A value of the biaxial strain in the (001) plane is looked for at which the mean nearest-neighbour distance of KTaO3 (cubic perovskite) lies within 0.001 Å of 2.169 Å. The calculations are done in CP2K 2026.2 with rev-vdW-DF2. Runs are restricted to a fixed set of settings, namely -0.75, 0, +0.75 and +1.5 %.

At 0 %, the first run gives 2.158 Å. A value that is too low has been obtained. As stretching a crystal usually moves its atoms apart, the next run is made at +0.75 %. This run yields 2.164 Å.

The next setting is found with a straight line through the last two runs, which meets the target at about +1.37 %. At +1.5 %, the nearest setting available, a value of 2.169 Å is obtained. The target is therefore met within the tolerance, and the search ends here after three runs.